Finding the pressure that gives MgGeN2 (P3m1) a desired lattice parameter c

Suppose we need the lattice parameter c of MgGeN2 (P3m1) to be 5.356 Å, within 0.005 Å. Calculations with WC in Quantum ESPRESSO tell us which pressure achieves this. Calculations are available only at the following settings: 0, 2, 4, 6 and 8 GPa.

Starting at 0 GPa, the result is 5.379 Å.

With the result too high, we can rely on a simple physical fact: pressure usually shortens the lattice parameters. The setting that this suggests next is 4 GPa, and it gives 5.329 Å.

The last two runs, joined by a straight line, suggest about 1.8 GPa. We therefore try 2 GPa, the nearest available setting, which gives 5.353 Å.

With that, the target is met within the tolerance, and the search ends.